Exercise: find the share of Sb replaced by P for which the volume per atom of BSb (zinc blende) equals 14.457 Å³ to within 0.300 Å³. We use r2SCAN, as implemented in the unnamed code. Only the settings 0, 25, 50, 75 and 100 % are available for the calculations.

The first run is at 25 %. It gives 16.278 Å³. The value exceeds the target. We do not yet know the direction of change, so a second run is made at 50 %. The result is 14.637 Å³. That is close enough to 14.457 Å³. No further run is needed.